Search over biaxial strain in the (0001) plane for the target Fermi velocity of WMoN2 (P3m1)

We looked for the biaxial strain in the (0001) plane at which the Fermi velocity of WMoN2 (P3m1) comes to 4.201 ×10⁵ m/s, allowing a tolerance of 0.020 ×10⁵ m/s. Each run used r2SCAN in VASP. Structures were relaxed with PBEsol first, and the properties were then calculated on those fixed structures with a different method. Bear in mind that we can only look at -4.5, -3, -1.5 and 0 %, since those are the settings for which runs can be done here.

Starting from 0 %, the first result is 3.828 ×10⁵ m/s. The first run sat at one end of the available settings and its value came out too low. That leaves only the settings on one side, so the next run uses -1.5 %, which gives 4.003 ×10⁵ m/s. A straight line through the last two runs reaches the target at about -3.2 %. The nearest available setting is -3 %, which gives 4.084 ×10⁵ m/s. A straight-line estimate through the last two runs lands at about -5.2 %. Since -4.5 % is the nearest available setting, that was run next, giving 4.201 ×10⁵ m/s. That is close enough to the target of 4.201 ×10⁵ m/s, and the search ends.